Selection of a crystal with a specified volume per atom from crystals that contain oxygen

It was to be determined which of 13 crystals that contain oxygen has a volume per atom of 12.187 Å³ within 0.300 Å³. Candidates were calculated one after the other using VASP 6.6.1 at the r2SCAN level. Known values of the mean atomic mass for the candidates are listed as follows.

| candidate | structure | mean atomic mass (u) |
|---|---|---|
| WMoO5 | Amm2 | 51.40 |
| Sr3Tc2O8 | R-3m | 44.99 |
| TaRuO4 | Pmmm | 57.67 |
| ZrHfN2O | I4mm | 62.75 |
| Al2AgAuO4 | P-6m2 | 52.85 |
| CrSbO4 | Cmcm | 39.63 |
| Sr2CuWO6 | Fm-3m | 51.86 |
| LiMoO2 | R-3m | 33.72 |
| MgSiO3 | R32 | 20.08 |
| CrSO6 | P4/mmm | 22.51 |
| Na4MgZnSi2O8 | P1 | 22.86 |
| ZnCdBi4O12 | Pm | 66.98 |
| Y2Cu3BiO6 | C2/m | 56.12 |

Among crystals that contain oxygen, a higher mean atomic mass has mostly been found together with a larger volume per atom in earlier results. The choice of the next candidate is guided by this. A first calculation for CrSO6 gave 10.748 Å³. A result below the target was obtained, so CrSbO4 was selected, having a higher mean atomic mass of 39.63 u. The calculation gave 12.209 Å³. The target of 12.187 Å³ is thus met within the tolerance, and the search is concluded after two runs.